# The ionisation energy of films that contain silicon: a search for a set value

The task is to find a crystal with an ionisation energy of 4.710 eV, within 0.100 eV. There are 10 films that contain silicon to choose from. We calculate them one by one with HSE06@PBE in GPAW. The atomic positions and cells had been relaxed with PBEsol before these runs. We already have the band gap for all candidates from earlier calculations. They are listed below.

```
candidate           crystal structure                    film  band gap (eV)
Y2Si2O7(010)                   P2_1/c                  10.8 Å           5.90
MgSiO3(100)                      C2/m                  12.3 Å           6.48
Si2GeN4(010)                   P2_1/m                   6.0 Å           2.96
ZnSiN2(11-20)                     R3m                   9.2 Å           2.57
SiGeN2O(010)                       Cc                  11.3 Å           3.89
SnSiO4(010)                      Cmmm                  16.1 Å           3.23
SiSn(0001)                   P6_3/mmc        20.7 Å, H-capped           0.95
Zr3Si3N6Cl2F4(010)                  –  7 Å, Cl at the surface           4.26
Zr3Si3H2N6F4(010)                   –   7 Å, H at the surface           3.96
SiC(10-10)                     P6_3mc         8.0 Å, H-capped           3.77
```

For films that contain silicon, earlier results link band gap and ionisation energy. Where the band gap is larger, the ionisation energy is mostly higher too. This helps us pick candidates.

1. We start with MgSiO3(100). The result is 9.099 eV.
2. This is too high. So we pick a crystal with a smaller band gap: SiSn(0001), with 0.95 eV. It gives 4.744 eV.

So this is the crystal we were looking for.